### Searching among crystals that contain titanium for a given mean nearest-neighbour distance

Among 15 crystals that contain titanium, we look for one whose mean nearest-neighbour distance comes to 2.6095 Å, allowing 0.0300 Å. The mean nearest-neighbour distance is obtained with MACE-MPA-0 in MACE, candidate by candidate.

Already available for all candidates is the mean atomic mass, listed in the following table.

```
candidate    structure  mean atomic mass (u)
KTiSn2O6          Amm2                 42.04
Ti3VO8           P-4m2                 26.88
Ba3HfTi2O9        Pmm2                 55.35
Ti3NiPt2Ge3      I-4m2                 90.04
TiTaN2            Amm2                 64.21
TiRuO4         P-42_1m                 35.49
ZrTiSi2             Pm                 48.82
TiVO4           I4_1md                 27.13
TiTaSi3Ge           C2                 64.28
TiTaCo9Mo         P4mm                 71.26
TiCrN2        P6_3/mmc                 31.97
ZrHfTi2N4         Cmme                 52.68
ZrTiO4          I4_1/a                 33.85
TiAl3Co3W         R-3m                 61.18
SrCaTi2O6         Cmcm                 31.94
```

Earlier results for crystals that contain titanium show that those with a higher mean atomic mass mostly have a larger mean nearest-neighbour distance. This trend guides the choice of candidates.

Calculated first, SrCaTi2O6 has a mean nearest-neighbour distance of 2.0811 Å. Being too low, the value points to a higher mean atomic mass. Accordingly, TiTaSi3Ge (64.28 u) is calculated next, giving 2.5927 Å. Here the target of 2.6095 Å is met, and the crystal in question has been found after two runs.